I wanted one of 10 crystals that contain antimony with a minimum direct gap of 2.23 eV, within 0.06 eV. The candidates were calculated one by one with LDA in GPAW 26.7.0. For the geometries, I used structures that had already been relaxed with PBEsol, a different method. Here are the candidates with their known mean atomic mass:

\begin{tabular}{lrr}
\hline
candidate & structure & mean atomic mass (u) \\
\hline
Na6BiSbO8 & P2 & 37 \\
InAlSb2 & Pmc2\_1 & 96 \\
Al4Sb2AsP & I-42m & 57 \\
AlGa2Sb3 & Imm2 & 89 \\
AuSbP2O7 & C2 & 45 \\
NaCaSb & P4/nmm & 62 \\
GeSb2O6 & P-31m & 46 \\
Al2GaInSbAs3 & P2\_1 & 73 \\
TaPb2SbO6 & Amm2 & 81 \\
Tl3SbSe3 & R3m & 139 \\
\hline
\end{tabular}

The earlier results for crystals that contain antimony point to a trend: a higher mean atomic mass mostly goes along with a smaller minimum direct gap. That's what guides the choice here. I started with NaCaSb, which gives 1.28 eV. That's too low, so next is a crystal with a lower mean atomic mass: AuSbP2O7, at 45 u. It gives 2.27 eV. It's within the tolerance, so this is the one. Total: two runs.